Locating a prescribed band gap within crystals of space group P2/m

The aim is to find, among 10 crystals of space group P2/m, one with a band gap of 4.11 eV, within 0.10 eV. Candidates are calculated one after the other with r2SCAN in VASP. The geometries had been relaxed with PBE before the present calculations.

The mean atomic mass of every candidate is already known and is listed below.

```json
[
  {"candidate": "HfTaC2", "mean atomic mass (u)": 96},
  {"candidate": "TaNbO5", "mean atomic mass (u)": 51},
  {"candidate": "Zr2TiSnTe8", "mean atomic mass (u)": 114},
  {"candidate": "ZrCrAgS4", "mean atomic mass (u)": 54},
  {"candidate": "Zr2HfGeO8", "mean atomic mass (u)": 47},
  {"candidate": "Zr2HfSnTe8", "mean atomic mass (u)": 125},
  {"candidate": "NbVW2", "mean atomic mass (u)": 128},
  {"candidate": "BaSrSb4O12", "mean atomic mass (u)": 50},
  {"candidate": "Mg5ZnO6", "mean atomic mass (u)": 24},
  {"candidate": "Zr4Hf4SiCN6", "mean atomic mass (u)": 75}
]
```

Previous results on crystals of space group P2/m indicate that the band gap is mostly smaller when the mean atomic mass is higher. This trend directs the search. First, Zr4Hf4SiCN6 is calculated. Result: 0.00 eV. This is too low, so the next candidate has a lower mean atomic mass: Zr2HfGeO8, with 47 u. It gives 2.72 eV. The last two results define a straight line that reaches the target at a mean atomic mass of about 33 u. The next candidate, Mg5ZnO6 (24 u), gives 4.17 eV. This crystal is the one sought, and the search stops after three runs.